Which of 9 crystals of space group R3m has a minimum direct gap of 1.540 eV, within 0.050 eV? To answer this, the minimum direct gap of one candidate after another is calculated with LDA in GPAW 26.7.0. The mean nearest-neighbour distance of each candidate is already known from earlier calculations and is listed in the table below.

| candidate | mean nearest-neighbour distance (Å) |
|---|---|
| MgHgS2 | 2.45 |
| MgHgSe2 | 2.57 |
| Bi2Te2Se | 2.99 |
| GaBSbAs | 2.20 |
| Mg2PBr | 2.47 |
| BiAsTeSe2 | 2.78 |
| TlBiTeSe | 3.02 |
| HfGeO3 | 1.98 |
| MgHgTe2 | 2.76 |

Earlier results for crystals of space group R3m show that those with a larger mean nearest-neighbour distance mostly have a smaller minimum direct gap. This trend guides the choice of the next candidate.

For MgHgSe2, the first candidate, the result is 0.239 eV. The result lies below the target, so the next choice is GaBSbAs, with a smaller mean nearest-neighbour distance of 2.20 Å. This gives 0.835 eV. Since the last result is too low, HfGeO3 is chosen next for its smaller mean nearest-neighbour distance of 1.98 Å. The calculation gives 3.551 eV. No untried candidate has a mean nearest-neighbour distance between 1.98 Å and 2.20 Å, which is the range that the results and the search rule point to. The nearest value found was 0.835 eV, for GaBSbAs. For this reason the search is closed without a match.